### Share of V replaced by Sb as a control on the volume per atom of VRh3 (Cu3Au type)

At which share of V replaced by Sb does the volume per atom of VRh3 (Cu3Au type) reach 14.067 Å³, within 0.090 Å³? I answer this question with calculations using PET-OMAD-S in UPET. Calculations are available only at the following settings: 0, 25, 50, 75 and 100 %.

The first run, at 75 %, gives 14.486 Å³. Being above the target, this result calls for a second run to establish the direction. At 100 % I obtain 14.938 Å³.

The straight line through the previous two results meets the target near 52 %. I chose 50 % as the closest setting and obtained 14.041 Å³. That is close enough to 14.067 Å³, and the search is complete.